Data for GaInCdSe4 (I-4): band gap against biaxial strain in the (110) plane

For GaInCdSe4 (I-4), the biaxial strain in the (110) plane is to be found at which the band gap equals 2.13 eV to within 0.02 eV. The question is answered by calculations with GLLB-SC, using GPAW. Prior to these calculations, all structures were relaxed with r2SCAN. No settings other than -4.5, -3, -1.5 and 0 % were considered in the calculations.

A first run is made at 0 %. It gives 2.23 eV. The extreme setting used first gave too high a value. Consequently, only the settings on one side were left to be tried, and the run with -1.5 % followed, yielding 2.14 eV. The target 2.13 eV is thereby reached within the tolerance, and no further runs were made.